The in-plane stress of InCuSe2 (P-4m2) is to be brought to 1.026 GPa, within 0.100 GPa, by a suitable choice of biaxial strain in the (001) plane. The calculations use PBEsol+D3 in SIESTA 5.4.2. The choice is limited to -2, -1, +1 and +2 %, since these are the only settings at which runs can be made.

The result of the first run, at +1 %, is 0.552 GPa. It is known that more stretching needs more tensile stress. As the value obtained so far is too low, the search moves to +2 %, and the result there is 1.059 GPa. The result lies within the tolerance, and the search stops here. Interpolated between the runs, the setting that gives exactly 1.026 GPa is close to +1.93 %.